### Screening of crystals that contain zirconium by minimum direct gap

A minimum direct gap of 0.877 eV, within 0.100 eV, is the target of this search among 9 crystals that contain zirconium. For each candidate, the minimum direct gap is obtained from a separate PBE calculation in Quantum ESPRESSO. Below, each candidate is listed with its formation energy from earlier calculations.

| candidate | structure | formation energy (eV/atom) |
|---|---|---|
| SrZrO3 | Pnma | -3.266 |
| NaZr2BiO6 | Fm-3m | -2.403 |
| CaZrHfPbO6 | F-43m | -2.796 |
| Ba2ZrSnO6 | Fm-3m | -2.750 |
| ZrTa2HgO8 | Cm | -2.461 |
| Li2ZrAlBO6 | R3m | -2.469 |
| ZrWO5 | I4mm | -2.555 |
| ZrHgN2 | R-3m | -0.282 |
| KZr2BiO6 | Pmm2 | -2.602 |

Earlier results for crystals that contain zirconium show that those with a higher formation energy mostly have a smaller minimum direct gap. This is used to guide the choice of candidates.

The first candidate is SrZrO3, for which a minimum direct gap of 3.740 eV is obtained. This result is above the target, so a crystal with a higher formation energy is taken next: ZrHgN2, whose formation energy is -0.282 eV/atom. It gives 0.875 eV. This is within the tolerance around the target of 0.877 eV, so this crystal is the one sought. The search is ended after two runs.